**Looking through crystals of two elements for the right elastic constant C44**

We had 8 crystals of two elements and wanted one with an elastic constant C44 of 60.74 GPa, give or take 3.00 GPa. Each candidate took its own vdW-DF3-opt2 calculation in Quantum ESPRESSO, one after the other. Here is the mean nearest-neighbour distance for each candidate, as known from earlier calculations.

```
candidate	mean nearest-neighbour distance (Å)
CdSe (zinc blende)	2.6611
ZnO (rock salt)	2.1463
ZrN (rock salt)	2.2878
Zr3C2 (P-3m1)	2.2793
HgSe (zinc blende)	2.6883
MgB2 (P6/mmm)	2.0106
Si5Sn (I-4m2)	2.4154
CuO (rock salt)	2.1027
```

Earlier work on crystals of two elements had shown that a larger mean nearest-neighbour distance mostly meant a lower elastic constant C44, so we chose accordingly.

1. First up was CdSe. Its elastic constant C44 was 20.64 GPa.
2. With the result below the target, we chose Si5Sn, which had a smaller mean nearest-neighbour distance at 2.4154 Å, and got 60.12 GPa.

This was the crystal we wanted, so we stopped there.